Search over pressure for Pd3PtSi2Ge2 (Pm). Target lattice parameter c: 6.1288 Å within 0.0030 Å. Each run is an r2SCAN calculation in VASP. The choice is limited to 0, 2, 4 and 6 GPa. Runs at other settings are not possible.

The search starts at 0 GPa, which gives 6.1514 Å.
The value so far is too high. It is known that pressure usually shortens the lattice parameters. So the next setting is 2 GPa. It gives 6.1301 Å.
This is close enough. The search is complete after two runs.